A target electron affinity among films with (11-20) faces

The task is to find which of 9 films with (11-20) faces has an electron affinity of 4.183 eV, within 0.040 eV. The electron affinity is calculated with PBE+D3(BJ) in CP2K, one candidate at a time. The crystal structures had been relaxed beforehand with another method, PBEsol. Previous calculations provide the band gap for all candidates. They are shown in the table that follows.

| candidate | crystal structure | film | band gap (eV) |
|---|---|---|---|
| GaAlN2(11-20) | P3m1 | 6.3 Å | 2.33 |
| Hg2TeSe(11-20) | P3m1 | 8.9 Å | 0.96 |
| In2AsN(11-20) | P3m1 | 7.7 Å | 0.39 |
| Zn3TeSeS(11-20) | P3m1 | 8.1 Å | 2.00 |
| MgZn3O4(11-20) | R3m | 8.1 Å | 1.58 |
| Zn2SeS(11-20) | R3m | 5.8 Å | 2.20 |
| Al4InP5(11-20) | R3m | 5.9 Å | 0.47 |
| CuCl(11-20) | wurtzite | 7.5 Å | 1.36 |
| Mg5Zn3Cu2O10(11-20) | – | 8 Å, Cu at the surface | 1.31 |

For films with (11-20) faces, previous results indicate that the band gap and the electron affinity tend to move in opposite directions, those with a larger band gap mostly having a smaller electron affinity. We use this to pick candidates.

For Zn2SeS(11-20), the first candidate, the calculation gives an electron affinity of 3.610 eV.

The value falls short, so we pick MgZn3O4(11-20), whose band gap is smaller at 1.58 eV. It yields 4.144 eV.

With this, the crystal that matches the target of 4.183 eV has been found.